Target: a density of 6.685 g/cm³ for InN (wurtzite), within 0.020 g/cm³. Setting: biaxial strain in the (10-10) plane. Method: PET-OMat-S in UPET. Calculations are available only at -3, -2, -1 and 0 %.

We start at 0 %. This gives 6.649 g/cm³. So far the value is too low. The next setting is -2 %, chosen because stretching a crystal usually lowers its density. It gives 6.807 g/cm³. The results at -2 % and 0 % lie on either side of the target. A run at -1 % gives 6.728 g/cm³. Between the neighbouring settings -1 % and 0 %, the result passes through the target of 6.685 g/cm³. Neither setting is within the tolerance. The nearest result is 6.649 g/cm³ at 0 %. By linear interpolation, the target would be reached at about -0.5 %.

The following table gives every run in sequence.

| strain (%) | density (g/cm³) |
|---|---|
| 0 | 6.649 |
| -2 | 6.807 |
| -1 | 6.728 |